So here's the problem: of 16 films with (11-20) faces, which one has an electron affinity of 2.89 eV, to within 0.07 eV? We'll compute the electron affinity one candidate at a time, with r2SCAN in the unnamed plane-wave code. Before these calculations, the crystal structures had already been relaxed with PBEsol.

We can start from what earlier calculations tell us, namely the band gap of each candidate:

| candidate | crystal structure | film | band gap (eV) |
|---|---|---|---|
| NaCoO2(11-20) | R-3m | 5.8 Å | 0.51 |
| AlAgS2(11-20) | P3m1 | 15.7 Å | 2.00 |
| Ge3Sn(11-20) | P3m1 | 10.4 Å, H-capped | 1.07 |
| Ga3SbAsP(11-20) | P3m1 | 4.1 Å | 1.74 |
| Zn2CdHgS4(11-20) | P3m1 | 9.8 Å | 1.98 |
| ScP(11-20) | P6_3/mmc | 3.7 Å | 1.23 |
| SiGe2Sn(11-20) | P3m1 | 6.2 Å, H-capped | 2.10 |
| Hg5Te2Se2S(11-20) | R3m | 8.8 Å | 0.87 |
| GaInSb2(11-20) | P3m1 | 8.9 Å | 1.14 |
| Mg2Zn3S5(11-20) | R3m | 5.8 Å | 3.39 |
| AlGa2BAs4(11-20) | P3m1 | 7.7 Å | 1.40 |
| YAlO3(11-20) | R-3c | 5.3 Å | 4.66 |
| Si4GeC(11-20) | P3m1 | 3.6 Å | 0.73 |
| GaInAs2(11-20) | R3m | 6.2 Å | 0.53 |
| ZnS(11-20) | P6_3mc | 3.8 Å | 3.52 |
| Al3Ga2SbAs4(11-20) | R3m | 6.1 Å | 0.39 |

Earlier results for films with (11-20) faces show that those with a larger band gap mostly have a smaller electron affinity. That gives us a way to choose the next candidate. We start with ScP(11-20), and its electron affinity comes out at 4.27 eV. The value is above the target, so we move to Mg2Zn3S5(11-20), with its larger band gap of 3.39 eV. It gives 2.95 eV. That is within the tolerance, so this crystal is the one we were looking for, found after two runs.